Adjustment of biaxial strain in the (001) plane to reach a target volume per atom in Ti4NbN5 (I4/m)

The question considered here is the biaxial strain in the (001) plane at which Ti4NbN5 (I4/m) attains a volume per atom of 10.315 Å³, with a tolerance of 0.050 Å³. Calculations with PBE, carried out in VASP 6.6.1, are used to answer it. Calculations are available only at -3, -1.5, 0, +1.5 and +3 %.

The search begins at +1.5 %, where the result is 10.079 Å³.

Stretching a crystal usually gives it more volume, as is known. As the value so far is too low, the search continues with +3 %, which produces 10.302 Å³. The result meets the target of 10.315 Å³ within the tolerance, so the search stops after two runs.